The question is which of 13 crystals that contain niobium has a density of states near the Fermi level of 0.575 states/eV per atom, within 0.040 states/eV per atom. The density of states near the Fermi level is calculated for one candidate at a time with revPBE in Quantum ESPRESSO.

Values of the volume per atom are available for every candidate from prior calculations. They are given in the table.

| candidate | structure | volume per atom (Å³) |
|---|---|---|
| NbAl2 | P6/mmm | 16.494 |
| TiNbCu2 | Pmmm | 14.917 |
| HfNbC2 | P4/mmm | 11.992 |
| Nb3AlPtMo3 | R3 | 16.594 |
| NbMoCN | P3m1 | 10.870 |
| NbC | rock salt | 11.365 |
| Ba2TiNbO6 | Fm-3m | 13.792 |
| NbAl | R-3m | 17.571 |
| Nb3Ir | Pm-3n | 17.364 |
| NbGa2 | P6/mmm | 16.713 |
| Nb3AlPtW3 | R3 | 16.722 |
| TiNbCN | P3m1 | 11.027 |
| NbAlC | P4/nmm | 13.439 |

In earlier results for crystals that contain niobium, the volume per atom and the density of states near the Fermi level mostly rise together, a larger volume per atom corresponding to a higher density of states near the Fermi level. This trend directs the search.

The search begins with Nb3AlPtW3. Its density of states near the Fermi level is 1.246 states/eV per atom. This is too high, so a crystal with a smaller volume per atom is taken next: NbC, with a volume per atom of 11.365 Å³. It gives 0.375 states/eV per atom. Joining the two most recent results by a straight line indicates a volume per atom of about 12.595 Å³. Among those left, HfNbC2 (11.992 Å³) lies nearest and gives 0.305 states/eV per atom. Contrary to expectation, the calculation for HfNbC2 moves the result away from the target. The volume per atom is therefore not decisive by itself. The search is continued. Since the value is too low, the search moves to a larger volume per atom and takes Ba2TiNbO6 (13.792 Å³), which yields 0.241 states/eV per atom. The rule of thumb fails for Ba2TiNbO6, whose result moved away from the target. Factors other than the volume per atom evidently contribute, and further candidates are examined. Being below the target, the result points to a crystal with a larger volume per atom. For NbAl2, with 16.494 Å³, the calculation gives 0.614 states/eV per atom. Since this crystal matches the target of 0.575 states/eV per atom, the search concludes with it.